## Control of the mean nearest-neighbour distance of TaC (rock salt) through the pressure

To find the pressure that gives TaC (rock salt) a mean nearest-neighbour distance of 2.213 Å within 0.002 Å, I ran a series of r2SCAN calculations with the unnamed plane-wave code. Only a fixed set of settings could be run, namely 0, 4, 8, 12 and 16 GPa.

At 0 GPa, the first calculation yielded 2.231 Å.

It is known that pressure usually brings the atoms closer together. Because the current value was too high, this pointed to 8 GPa as the next setting, and the run there gave 2.214 Å.

With this value inside the tolerance, I ended the search, having made two runs.